**Crystals of space group P4/mmm: picking a crystal by its longitudinal speed of sound**

The search covers 9 crystals of space group P4/mmm. The goal is a longitudinal speed of sound of 5.778 km/s within 0.100 km/s, calculated for each candidate in turn with PET-MAD-S 1.6+D3(BJ) in UPET 0.3.1.

Earlier calculations give the mean nearest-neighbour distance for every candidate. We collect these values in the following table.

```
candidate  mean nearest-neighbour distance (Å)
Ca2SeS                                  2.8933
Ba2ZrSnO6                               2.2393
Ba2TiSnO6                               2.1628
Al2InF9                                 1.8567
NaAgCl2                                 2.7712
CsKF2                                   2.8458
ScAl2F9                                 1.8424
SrCa2SbN                                2.6537
SrCa2AsN                                2.5947
```

We pick candidates with a simple rule that holds for crystals of space group P4/mmm: a larger mean nearest-neighbour distance usually comes with a lower longitudinal speed of sound.

You start with Ba2TiSnO6, which gives 6.855 km/s.

The result lies above the target. You move to a larger mean nearest-neighbour distance and pick SrCa2AsN (2.5947 Å), which yields 5.820 km/s.

That matches the target of 5.778 km/s, and the search ends after two runs.